Determination of the pressure that sets the minimum direct gap of KTi2BiO6 (Fm-3m)

Target: a minimum direct gap of 1.716 eV for KTi2BiO6 (Fm-3m), within 0.008 eV. Parameter: pressure. Method: PBE in Quantum ESPRESSO. Permitted settings for the runs: 0, 2, 4, 6 and 8 GPa.

The first run, at 0 GPa, gives 1.648 eV. Starting from an end setting gave a result that is too low. The search therefore proceeds in the one direction left open, to 2 GPa, where the result is 1.692 eV.

The linear estimate is 3.1 GPa. The next run is therefore at 4 GPa, and it gives 1.734 eV. The target of 1.716 eV falls between the results for 2 GPa and 4 GPa, which are neighbouring settings, but neither result is within the tolerance. No available setting meets the target. The nearest result is 1.734 eV, from 4 GPa. A straight line between the two results gives 1.716 eV at about 3.1 GPa.